The aim is to find the biaxial strain in the (001) plane at which the volume per atom of ScTaH2 (Pmmm) reaches 11.368 Å³, to within 0.020 Å³. This is answered with PET-OMat-S calculations in UPET 0.3.1. It should be borne in mind that the workflow permits runs at -1.5, -0.75, 0, +0.75 and +1.5 % alone.

The search begins at 0 %, where the value is 11.454 Å³. The value so far is too high. Since stretching a crystal usually gives it more volume, the next setting lies on the side this indicates, and -1.5 % gives 11.265 Å³.

On a linear estimate from the two most recent runs, the target lies near -0.68 %. A run at -0.75 %, the nearest available setting, gives 11.361 Å³. With this the target of 11.368 Å³ is met to within tolerance, and no further runs are needed.

For reference, the runs are summarised below in the sequence in which they were made.

```
strain (%)  volume per atom (Å³)
0                         11.454
-1.5                      11.265
-0.75                     11.361
```